**Which of the crystals that contain indium reaches the wanted band gap**

The aim here is to find which of 13 crystals that contain indium has a band gap of 2.803 eV within 0.100 eV, calculating the band gap with revTPSS in VASP for one candidate at a time. The following table gathers the mean nearest-neighbour distance of the candidates, taken from earlier calculations.

\begin{tabular}{lr}
\hline
candidate & mean nearest-neighbour distance (Å) \\
\hline
InBO3 (R-3c) & 1.55 \\
Al5InN6 (Cm) & 1.91 \\
GaInP2 (P3m1) & 2.41 \\
Y2AlIn3N6 (Cm) & 2.21 \\
AlIn4SbAs5P (Cm) & 2.56 \\
Cs2AlInH6 (Fm-3m) & 2.12 \\
Al2Ga2InAs5 (Cm) & 2.47 \\
GaIn2Bi2P (I-4m2) & 2.68 \\
In4Sb3P (P-43m) & 2.70 \\
InAlSb2 (P-4m2) & 2.72 \\
ScGaIn2O6 (R3) & 2.05 \\
Sc2InN3 (P-3m1) & 2.27 \\
In2AsP (P-4m2) & 2.59 \\
\hline
\end{tabular}

Earlier results for crystals that contain indium show that those with a larger mean nearest-neighbour distance mostly have a smaller band gap, and this guided the choice of candidates. For In4Sb3P, the first candidate, the calculated band gap is 0.000 eV. The value is too low, which points to a crystal with a smaller mean nearest-neighbour distance, and Al5InN6, whose mean nearest-neighbour distance is 1.91 Å, yields 2.472 eV. Being too low, the result leads to InBO3, a candidate with a smaller mean nearest-neighbour distance of 1.55 Å. Its calculation gives 2.841 eV. This is the crystal the search was looking for, so no further candidates were examined.